# Finding the biaxial strain in its plane at which MoTe2 (single layer) attains a chosen film height

I sought the biaxial strain in its plane at which the film height of MoTe2 (single layer) reaches 3.521 Å within 0.005 Å, using PET-OMat-S calculations in UPET 0.3.1. Calculations can be carried out only at the following settings: 0, +1, +2 and +4 %.

I started the search at 0 %, which gave 3.615 Å. Starting from an extreme setting gave a value that was too high. With every remaining setting on one side, +1 % was tried next, and the result was 3.591 Å. A straight line through the last two runs reaches the target at about +3.9 %. The nearest available setting is +4 %, which gave 3.520 Å. The result agrees with the target within the tolerance, and the search was complete after three runs.